The task is to find, among 9 films with (11-20) faces, a crystal with an electron affinity of 1.380 eV give or take 0.100 eV. We work through the candidates one by one, using PW91 in SIESTA 5.4.2. For the geometry, we relied on structures that had already been relaxed with PBE. From earlier calculations, we already know the band gap of each candidate. The table below lists these values.

| candidate | crystal structure | film | band gap (eV) |
|---|---|---|---|
| GaInP2(11-20) | R3m | 8.1 Å | 1.416 |
| Al3GaInAs5(11-20) | R3m | 4.1 Å | 1.905 |
| Al2BAs3(11-20) | P3m1 | 5.8 Å | 0.206 |
| ScAlInN3(11-20) | P3m1 | 9.4 Å | 0.395 |
| SrCaTeS(11-20) | R3m | 8.8 Å | 2.248 |
| Sc3Al2GaN6(11-20) | – | 9 Å, Ga at the surface | 0.973 |
| CaHCl(11-20) | P6_3/mmc | 5.8 Å | 2.892 |
| InBPN(11-20) | P3m1 | 10.1 Å | 0.355 |
| AlGa2SbP2(11-20) | P3m1 | 8.1 Å | 0.997 |

Earlier results for films with (11-20) faces show that those with a larger band gap mostly have a smaller electron affinity. We use this to guide the choice among the candidates.

The search opens with InBPN(11-20), whose calculated electron affinity is 4.221 eV. That is too high, so next we take a crystal with a larger band gap: CaHCl(11-20), whose band gap is 2.892 eV. It gives 1.434 eV. With that, this crystal meets the target of 1.380 eV, and no further candidates need checking.